For CuO (P4_2/mmc), the strain along [100] under uniaxial stress is to be found at which the density equals 5.905 g/cm³ to within 0.006 g/cm³. The question is answered by calculations with PBE, using VASP 6.6.1. No settings other than -2, -1, 0, +1 and +2 % were considered in the calculations.

First, a run at 0 % is performed, giving 5.873 g/cm³.
The next run used −2 %, which gave 5.932 g/cm³. This setting was chosen on the side indicated by physics, since stretching a crystal usually lowers its density and the preceding value was too low.
A linear estimate through the last two results gives about −1.1 %. The closest available setting, −1 %, is used next and yields 5.903 g/cm³.
This value lies within the tolerance, so the search was concluded after three runs.